Of 11 crystals that contain molybdenum, the one whose Young's modulus equals 230 GPa to within 6 GPa is to be identified. Calculations are done singly, with SevenNet-l3i5 using SevenNet 0.13.0.

Earlier calculations provide the mean nearest-neighbour distance for every candidate, as given in the following table.

| candidate | structure | mean nearest-neighbour distance (Å) |
|---|---|---|
| HfMoSiC | R3m | 2.309 |
| TiMoSi2 | Pmn2_1 | 2.510 |
| ZrMo2Si2 | I4/mmm | 2.552 |
| CrMoN2 | Cm | 2.061 |
| TiTa2Mo2C5 | I4/mmm | 2.163 |
| VMoC | R3m | 2.052 |
| Ti3MoN2 | Imm2 | 2.059 |
| NbMo3CN3 | P3m1 | 2.193 |
| HfMoN2 | P-3m1 | 2.255 |
| MoP2 | Cmc2_1 | 2.276 |
| NbMoN2 | P-6m2 | 2.171 |

For crystals that contain molybdenum, previous results indicate that the Young's modulus is mostly lower when the mean nearest-neighbour distance is larger. This is used to order the candidates.

Starting with TiMoSi2, the result was 168 GPa. As the value is too low, the search moved to a smaller mean nearest-neighbour distance, choosing HfMoSiC (2.309 Å). The calculation gave 186 GPa. The value lies below the target. The next calculation was for NbMoN2, which has a smaller mean nearest-neighbour distance (2.171 Å), and the result was 232 GPa. The result matches the target of 230 GPa, so this is the crystal that was looked for. The search took three runs.